The change in volume per atom of 10 indium-doped crystals is computed candidate by candidate at the LDA level in CP2K until a value of 3.044 % within 0.100 % is obtained. For each candidate, the distance to the site's neighbours obtained in earlier calculations is summarised in the table below.

| candidate | crystal structure | defect | mean distance to neighbours (Å) |
|---|---|---|---|
| MgSnAsP | I2_12_12_1 | In-doped, cell of 32 atoms | 2.570 |
| Si2Ge3Sn5 | R3m | In-doped, cell of 30 atoms | 2.698 |
| Al2Ga3As2P3 | R3m | In-doped, cell of 30 atoms | 2.552 |
| AlCuSe2 | Amm2 | In-doped, cell of 36 atoms | 2.740 |
| GeSb2Te4 | R3m | In-doped, cell of 28 atoms | 2.918 |
| TiSn3Se8 | P-3m1 | In-doped, cell of 36 atoms | 2.708 |
| TiO2 | P4_2/mnm | In-doped, +1.2% biaxial strain in the (001) plane, cell of 24 atoms | 2.124 |
| SiC | zinc blende | In-doped, cell of 32 atoms | 2.119 |
| Cu2HgGeS4 | Pmn2_1 | In-doped, cell of 32 atoms | 2.436 |
| ZnS | zinc blende | In-doped, cell of 32 atoms | 2.576 |

Among indium-doped crystals, a smaller change in volume per atom has mostly been found together with a larger distance to the site's neighbours in earlier work. The selection is guided accordingly.

A value of -0.198 % is obtained for In-doped Si2Ge3Sn5, the first candidate. Since this result is too low, a crystal with a smaller distance to the site's neighbours is selected next: In-doped SiC, with 2.119 Å, which gives 3.080 %. This crystal is therefore the one sought, and the search was ended after two runs.